Finding the strain along [001] under uniaxial stress that gives ScAlO3 (Pnma) the uniaxial stress we want

Here is how I looked for the strain along [001] under uniaxial stress that brings the uniaxial stress of ScAlO3 (Pnma) to -5.583 GPa, within 1.000 GPa. All runs used rigid-ion Morse in LAMMPS 22 Jul 2025. For the setting itself, the options are limited to -3, -1.5, +1.5 and +3 %.

First I tried +1.5 % and got 5.014 GPa.

With the current value too high, and given that more stretching needs more tensile stress, the sensible next step was -1.5 %. It produced -5.101 GPa. That was close enough, so the search ended after two runs.